Dependence of the mean nearest-neighbour distance of Rh3Se8 (R-3) on share of Rh replaced by Sb

Target: a mean nearest-neighbour distance of 2.59 Å ± 0.01 Å for Rh3Se8 (R-3). Parameter varied: share of Rh replaced by Sb. Method: PBEsol, GPAW 26.7.0. The available settings are limited to 0, 33.3, 66.7 and 100 %, and each run uses one of these.

Run 1, at 0 %, gives 2.46 Å. Since the result at the extreme setting was already too low, the search continues on the one remaining side with 33.3 %, which gives 2.50 Å. The step went in the right direction but not far enough, so the next run is at 66.7 %, further on. It gives 2.53 Å. Right direction, insufficient step. Next run at 100 %: 2.59 Å. With this result inside the tolerance, the search is concluded.